# A search among crystals of space group Pm-3m for a prescribed effective electron mass

This study searches 9 crystals of space group Pm-3m for an effective electron mass of 0.485 mₑ within 0.010 mₑ. Each candidate is evaluated in turn with r2SCAN as implemented in GPAW.

Earlier calculations provide the band gap for every candidate, as summarised in the following table.

```
candidate  band gap (eV)
Na3LiH4             4.10
Li12BiSb3           0.84
Ca3AsI3             1.68
Li12Bi3Sb           0.77
Hf3TiO8             1.96
Na4Br3Cl            5.19
CsRb3H4             2.86
Ca3ZnO4             1.69
Al4PN3              1.20
```

Previous results for crystals of space group Pm-3m reveal a positive correlation: those with a larger band gap mostly exhibit a larger effective electron mass. This informs the order of evaluation. The initial calculation, for Na3LiH4, returns an effective electron mass of 0.622 mₑ. With the value too high, a smaller band gap is sought, and CsRb3H4 (2.86 eV) is selected. It returns 0.490 mₑ. As this matches the target within the tolerance, the crystal sought has been found and the search terminates.